The formation energy is to be −0.371 eV/atom, within 0.010 eV/atom, for one of 10 crystals of space group I-4m2 that contain arsenic. Candidates are calculated singly with PBE+D3(BJ), using GPAW. The candidates and their mean nearest-neighbour distances, as found in earlier calculations, are given in the table.

| candidate | mean nearest-neighbour distance (Å) |
|---|---|
| Ga3BiAs2 | 2.5352 |
| In3SbAs2 | 2.6824 |
| Ga3SbAs2 | 2.5130 |
| Al3SbAs2 | 2.5031 |
| In3As2P | 2.6015 |
| Al3As2P | 2.4149 |
| Al2GaAs2P | 2.4171 |
| GaIn2As3 | 2.5642 |
| Ga3As2P | 2.4284 |
| Al2GaAs3 | 2.4575 |

In earlier results for crystals of space group I-4m2 that contain arsenic, the mean nearest-neighbour distance and formation energy mostly rise together, a larger mean nearest-neighbour distance going with a higher formation energy. This shapes the choice.

The calculation for Ga3SbAs2, taken first, gives −0.217 eV/atom.

The value is too high. Moving to a smaller mean nearest-neighbour distance, Al3As2P (2.4149 Å) gives −0.465 eV/atom.

The linear estimate for the mean nearest-neighbour distance is about 2.4521 Å. The nearest candidate left is Al2GaAs3 (2.4575 Å), giving −0.376 eV/atom.

This is the crystal we were looking for, so the search ends here.